This section searches 9 crystals that contain chlorine for one with a density of 2.934 g/cm³ to within 0.100 g/cm³, calculating the density of each candidate in turn with PET-OMAD-S+D3(BJ) in UPET. Candidates and their known mean atomic mass:

```
candidate            mean atomic mass (u)
Cs2Sn2Br3Cl3 (P4mm)                    85
Cd3Bi2S2Cl8 (C2/m)                     74
Ca3PCl3 (Pm-3m)                        37
Na2BrCl (P4/mmm)                       40
CdCl2 (fluorite)                       61
Mg2PCl (P-6m2)                         29
Cs2SnPbCl6 (P4/m)                      80
K4I2BrCl (Cm)                          66
BiClO (Pnma)                           87
```

Among crystals that contain chlorine, a higher mean atomic mass mostly goes with a higher density, according to earlier results. The choice of the next candidate follows this trend.

1. Starting with CdCl2 gives 4.648 g/cm³.
2. Above target, so the next choice is Na2BrCl, with a lower mean atomic mass of 40 u. It yields 2.938 g/cm³.

This is within the tolerance of the target, so this crystal is the one sought.